Among 11 crystals that contain tin, which has a minimum direct gap of 4.0 eV? We accept a deviation of 0.1 eV. The minimum direct gap comes from r2SCAN+D3(BJ) calculations in VASP, one candidate at a time. PBEsol was used for the relaxation that preceded these calculations.

The mean atomic mass is already known for each candidate.

```
candidate	mean atomic mass (u)
CaSnNCl (R3m)	52.1
SrCaSn2O6 (Fm-3m)	46.1
SiGeSn (C2/m)	73.1
Sn2CO6 (C222)	38.4
Sn5PbC6 (P3m1)	72.7
Cs2GeSnCl6 (P4/mmm)	67.0
Mg2GeSnO6 (R3)	33.6
SnO2 (P2_13)	50.2
SnSeS (P1)	76.6
CdGe2SnN4 (Cm)	54.1
SiGeSn2 (R3m)	84.5
```

A guide for crystals that contain tin: when the mean atomic mass is higher, the minimum direct gap is mostly smaller. Earlier results show this.

Starting with SiGeSn, we obtain 0.5 eV. The value is too low. Next comes Mg2GeSnO6, whose mean atomic mass is lower, at 33.6 u. It gives 4.0 eV. The target was 4.0 eV, and this crystal meets it. We stop after two runs.